# Selecting, from crystals of space group Pmmm that contain platinum, a crystal of given net spin moment per atom

This section searches 9 crystals of space group Pmmm that contain platinum for one whose net spin moment per atom equals 1.482 μB, allowing a deviation of 0.040 μB. Each candidate is calculated separately in Quantum ESPRESSO 7.5 with PBEsol.

Values of the density of states near the Fermi level, obtained in earlier calculations, are available for all candidates and are given below.

| candidate | DOS within 0.2 eV of the Fermi level (states/eV per atom) |
|---|---|
| Co2PdPt | 1.2 |
| CoCu2Pt | 1.1 |
| Fe2CoPt | 1.0 |
| CoNiPdPt | 1.4 |
| NiPtRhRu | 1.7 |
| MnFe2Ni2Pt3 | 0.8 |
| Mn2Ni5Pt | 1.0 |
| Co2Ni4PdPt | 1.4 |
| Fe2NiPt | 0.6 |

The choice of candidates draws on earlier results for crystals of space group Pmmm that contain platinum, which indicate that a higher density of states near the Fermi level mostly goes together with a smaller net spin moment per atom.

The calculation for NiPtRhRu, taken first, gives 0.187 μB.

Since the result falls short of the target, the next candidate is chosen with a lower density of states near the Fermi level. This is MnFe2Ni2Pt3, with a density of states near the Fermi level of 0.8 states/eV per atom, and its calculation yields 1.471 μB.

With this result, the crystal sought has been found, the target of 1.482 μB having been met after two runs.